**A screen of films that contain antimony by ionisation energy**

The question is which of 14 films that contain antimony has an ionisation energy of 7.376 eV, within 0.080 eV. The ionisation energy is calculated with rSCAN in VASP 6.6.1, one candidate at a time. The crystal structures had been relaxed beforehand with r2SCAN.

Earlier calculations provide the band gap of all candidates, as summarized below.

```json
[
  {"candidate": "Al3Sb2As(010)", "crystal structure": "Imm2", "film": "12.7 Å", "band gap (eV)": 0.94},
  {"candidate": "AlIn2Sb3(100)", "crystal structure": "I-4m2", "film": "6.8 Å", "band gap (eV)": 0.32},
  {"candidate": "InSb(110)", "crystal structure": "zinc blende", "film": "13.8 Å", "band gap (eV)": 0.75},
  {"candidate": "InAlSb2(11-20)", "crystal structure": "P3m1", "film": "6.7 Å", "band gap (eV)": 0.74},
  {"candidate": "Al2GaSb2As(010)", "crystal structure": "Imm2", "film": "12.7 Å", "band gap (eV)": 0.72},
  {"candidate": "Al2Ga3Sb4As(100)", "crystal structure": "Imm2", "film": "8.6 Å", "band gap (eV)": 0.73},
  {"candidate": "BSbO4(100)", "crystal structure": "I-4", "film": "4.8 Å", "band gap (eV)": 3.88},
  {"candidate": "KSb2(010)", "crystal structure": "C2/m", "film": "8.4 Å", "band gap (eV)": 0.45},
  {"candidate": "CaMg2Sb2(10-11)", "crystal structure": "P-3m1", "film": "17.7 Å", "band gap (eV)": 1.14},
  {"candidate": "In3SbP2(010)", "crystal structure": "Imm2", "film": "6.4 Å", "band gap (eV)": 0.31},
  {"candidate": "Al4GaSb2As3(11-20)", "crystal structure": "R3m", "film": "8.3 Å", "band gap (eV)": 1.18},
  {"candidate": "Al2GaInSb4(010)", "crystal structure": "Cm", "film": "11.0 Å", "band gap (eV)": 0.82},
  {"candidate": "NaSbO3(11-20)", "crystal structure": "R-3", "film": "10.7 Å", "band gap (eV)": 2.66},
  {"candidate": "GaSb(110)", "crystal structure": "zinc blende", "film": "13.0 Å", "band gap (eV)": 0.62}
]
```

Within films that contain antimony, those with a larger band gap have mostly shown a higher ionisation energy in earlier results, and the selection follows this rule.

The first candidate is InSb(110), with an ionisation energy of 4.788 eV.

Since the result falls short of the target, the next choice is NaSbO3(11-20), whose band gap of 2.66 eV is larger. It yields 7.399 eV.

This crystal meets the target of 7.376 eV, so the search ends after two runs.